Calculations with PBEsol in CP2K serve to find the biaxial strain in its plane that brings the band gap of BiSbTe2Se (single layer) to 0.650 eV, to within 0.020 eV. Calculations are available only at 0, +1, +2 and +4 %, so the answer must be chosen from these settings.

A first calculation at +2 % yields 0.543 eV. The result lies below the target, but one run cannot tell which way the setting should move. A run at +4 % gives 0.361 eV.

From a linear estimate based on the last two runs, the target should lie near +0.8 %. The run at +1 %, the nearest available setting, gives 0.645 eV. This meets the target of 0.650 eV within the tolerance, and no further runs are needed.